Which shear strain between [001] and [100] gives Si3Ge (Pmc2_1) a band gap of 0.42 eV, within 0.01 eV? Runs with r2SCAN in VASP 6.6.1 are carried out until this is settled. Only the settings 0, +2.25, +4.5 and +6.75 % can be used in the calculations.

Starting at 0 %, the value comes out as 0.44 eV. An initial value above the target, obtained at the limit of the range, left settings on only one side to try. Next was +2.25 %: 0.42 eV. With 0.42 eV at +2.25 %, the target is met.